**Finding the share of Sb replaced by As at which SrZn2Sb2 (P-3m1) reaches a target volume per atom**

At which share of Sb replaced by As does the volume per atom of SrZn2Sb2 (P-3m1) reach 24.466 Å³, within 0.300 Å³? We answer this with PW91 calculations in SIESTA. In this exercise, calculations are limited to 0, 16.7, 66.7, 83.3 and 100 %.

We start at 16.7 % and get 27.173 Å³. Too high so far. Since one run says nothing about the direction, we add a run at 66.7 %. It gives 24.674 Å³. We are within the tolerance now, so the search stops here after two runs.